Looking for the right volume per atom among crystals of space group Pm-3m

The search here runs through 13 crystals of space group Pm-3m, looking for a volume per atom of 16.78 Å³ within 1.00 Å³. Each candidate is calculated in turn with PBEsol, using the unnamed code.

For every candidate, the mean atomic mass is known in advance, as follows.

| candidate | mean atomic mass (u) |
|---|---|
| Ce3CoBr3 | 102.72 |
| Se | 78.97 |
| Fe3PtN | 75.32 |
| Ti | 47.87 |
| Ga3InN | 67.60 |
| Cd | 112.41 |
| Mn3SnH | 56.91 |
| I | 126.90 |
| Mn3SnC | 59.11 |
| Lu | 174.97 |
| Zr | 91.22 |
| Cr | 52.00 |
| Cs | 132.91 |

For crystals of space group Pm-3m, earlier calculations suggest that the volume per atom is mostly larger when the mean atomic mass is higher. The choice of candidates follows that trend.

1. First up is Cr, with a result of 12.30 Å³.
2. To bring the value up, a crystal with a higher mean atomic mass is chosen: Mn3SnH, at 56.91 u. It gives 10.99 Å³.
3. That result for Mn3SnH does not fit the rule of thumb, showing that more than mean atomic mass is at play. More candidates remain to be tried. To bring the value up, a crystal with a higher mean atomic mass is chosen: Ga3InN, at 67.60 u. It gives 16.73 Å³.

At 16.73 Å³, Ga3InN is close enough to 16.78 Å³. It took three runs.